This search fixes the share of S replaced by Te for which Pb2SeS (Cm) reaches a mean nearest-neighbour distance of 2.957 Å, give or take 0.007 Å. Calculations: PBE, GPAW. We can run the calculations only at 0, 33.3, 66.7 and 100 %.

At 0 % the calculation returns 2.882 Å. The first run uses a setting at the edge of the range and falls short. With settings left on one side only, the search moves to 33.3 %, which yields 2.930 Å. Drawing a straight line through the last two points puts the target near 52 %. At 66.7 %, the nearest option, we obtain 2.958 Å. That lies close enough to 2.957 Å, and the search ends after three runs.